We look for the share of In replaced by Al at which the density of GaIn3Te4 (I422) reaches 5.65 g/cm³ within 0.07 g/cm³, and answer this with PBEsol calculations in VASP. Calculations are possible at 0, 33.3, 66.7 and 100 % and at no intermediate or further settings.

Our first run uses 33.3 % and returns 6.23 g/cm³.
The result exceeds the target, but one run alone does not indicate the direction. A second run at 100 % gives 5.19 g/cm³.
The last two runs, joined by a straight line, point to about 70 %. At 66.7 %, the nearest available setting, the result is 5.69 g/cm³.
The value falls within the tolerance, and the search concludes here.